Using PBE in GPAW, I calculate the minimum direct gap of one candidate at a time, looking among 14 crystals that contain molybdenum for a value of 1.3 eV within 0.1 eV. I used structures that had already been relaxed with rev-vdW-DF2.

The table shows the mean atomic mass, which is known for all candidates.

| candidate | structure | mean atomic mass (u) |
|---|---|---|
| W2Mo2TeSe7 | P3m1 | 103 |
| WMo3S8 | Pmm2 | 61 |
| WMoTe4 | Pmma | 132 |
| MoSe2 | P6_3/mmc | 85 |
| WMo3Se8 | Pmm2 | 92 |
| W2Mo2Te7Se | P3m1 | 128 |
| Mo4Te7Se | P3m1 | 113 |
| WMoO6 | Pmn2_1 | 47 |
| WMoO6 | Amm2 | 47 |
| Mo4Te5Se3 | Pm | 105 |
| WMoSe4 | P-6m2 | 99 |
| MoBr2O2 | Cc | 58 |
| WMoTe4 | P-3m1 | 132 |
| MoSiN2Cl4 | Amm2 | 37 |

Within crystals that contain molybdenum, earlier results link a higher mean atomic mass to a smaller minimum direct gap in most cases. I let this steer the search.

The search begins with Mo4Te7Se, with a minimum direct gap of 0.6 eV. Below the target, so the next candidate should have a lower mean atomic mass. WMo3S8, at 61 u, gives 1.5 eV. The result is above the target. Next is MoSe2, whose mean atomic mass is higher at 85 u. It gives 1.4 eV. This crystal meets the target, which ends the search after three runs.